# Finding the biaxial strain in the (001) plane that gives TaAlCoRu (P4mm) a target volume per atom

For TaAlCoRu (P4mm), the volume per atom should come to 13.51 Å³, within 0.02 Å³. Calculations with PBEsol in the unnamed plane-wave code determine the biaxial strain in the (001) plane needed. Calculations are available only at the following settings: -0.75, 0, +0.75 and +1.5 %.

The search begins at 0 %, with a result of 13.62 Å³. So far the result is too high. It is known that stretching a crystal usually gives it more volume. The search therefore continues with −0.75 % and obtains 13.50 Å³. Here the result meets the tolerance, and the search ends. Between the runs, an interpolation places 13.51 Å³ at about −0.688 %.